The aim of this numerical experiment is to find, among 11 films that contain gallium, one whose electron affinity is 3.783 eV within 0.030 eV. The electron affinity is calculated with WC in GPAW, one candidate at a time. As a preliminary step, the crystal structures had been relaxed with r2SCAN, and these structures were then used unchanged.

The table below gives, for each candidate, the band gap obtained in earlier calculations.

| candidate | crystal structure | film | band gap (eV) |
|---|---|---|---|
| Ga5As2P3(100) | C2 | 17.5 Å | 1.055 |
| Ga2InP3(110) | Cmc2_1 | 7.7 Å | 1.789 |
| Ga3AsN2(110) | Cmc2_1 | 10.3 Å | 1.190 |
| Ga2InAs2P(100) | Imm2 | 8.1 Å | 1.147 |
| GaIn2P3(010) | Imm2 | 12.1 Å | 1.103 |
| GaTlSe2(100) | I4/mcm | 8.0 Å | 0.804 |
| GaAlN2(100) | Pca2_1 | 13.6 Å | 2.247 |
| Ga5Sb3As2(100) | Imm2 | 8.4 Å | 0.822 |
| Ga2PN(11-20) | P3m1 | 5.3 Å | 1.014 |
| GaIn2SbAs2(010) | Imm2 | 19.3 Å | 0.288 |
| GaAs(110) | zinc blende | 12.1 Å | 0.859 |

For films that contain gallium, earlier results indicate that a larger band gap mostly comes with a smaller electron affinity, so the next candidate is picked accordingly.

We begin with GaIn2P3(010), and the calculation gives 3.922 eV. Because the last result is too high, we move to Ga3AsN2(110), whose band gap of 1.190 eV is larger. The calculation yields 4.234 eV. Against the expectation, the value for Ga3AsN2(110) lies further from the target, which shows that the band gap does not determine the outcome by itself. We proceed with the search. To bring the value down toward the target, a crystal with a larger band gap is chosen next: Ga2InP3(110), at 1.789 eV, which gives 3.756 eV. This crystal thus meets the target within the tolerance, which concludes the search after three runs.